Determination of the biaxial strain in the (110) plane required for a target phonon-limited electron mobility at 300 K normal to the strained plane in AlP (zinc blende)

The biaxial strain in the (110) plane at which the phonon-limited electron mobility at 300 K normal to the strained plane of AlP (zinc blende) reaches 487.82 cm²/(V s), within 8.00 cm²/(V s), was determined from r2SCAN calculations performed with VASP 6.6.1. For the mobility, the bands were fitted to HSE06 in VASP, and the electron–phonon couplings come from a GGA in Quantum ESPRESSO. The available settings are restricted to -1, -0.5, 0, +0.5 and +1 %.

A value of 665.73 cm²/(V s) resulted from the initial run at -0.5 %.

As the result exceeded the target and one run does not indicate the direction, a second calculation was performed at 0 %, yielding 549.80 cm²/(V s).

The target is reached at about +0.27 % according to a straight line through the last two results. At +0.5 %, the closest available setting, 488.90 cm²/(V s) was found.

This result agrees with the target within the tolerance, so that no further runs were required.